We seek the shear strain between [100] and [001] at which BaSrHf2O6 (P4/mmm) has a minimum direct gap of 3.52 eV, to within 0.01 eV, and we use PBEsol in SIESTA to find it. We can run the calculation only at 0, +1.5, +3 and +4.5 %.

At 0 %, the starting point, the calculation yields 3.81 eV. With the first run at the outermost setting and its value too high, all remaining settings lie on a single side. The calculation therefore continues with +1.5 %, which yields 3.72 eV. The last two runs, joined by a straight line, point to roughly +4.8 %. We choose +4.5 %, the nearest available setting, and find 3.52 eV. With this value inside the tolerance, the search stops. It takes three runs in all.